### Electron affinity of NaNbCl6 (single layer) as a function of biaxial strain in its plane

Goal: find the biaxial strain in its plane at which the electron affinity of NaNbCl6 (single layer) equals 5.28 eV to within 0.01 eV. Method: PBEsol calculations in GPAW 26.7.0. For this question, the set of allowed settings is fixed: -3, -1.5, 0, +1.5 and +3 %.

At 0 %, the first run gives 5.30 eV. The value is above the target. With only one run we cannot tell which way to move, so we try -1.5 %. The result is 5.27 eV. This is within the tolerance, so the search ends. Exactly 5.28 eV would lie at about -1.00 %, by interpolation between the runs.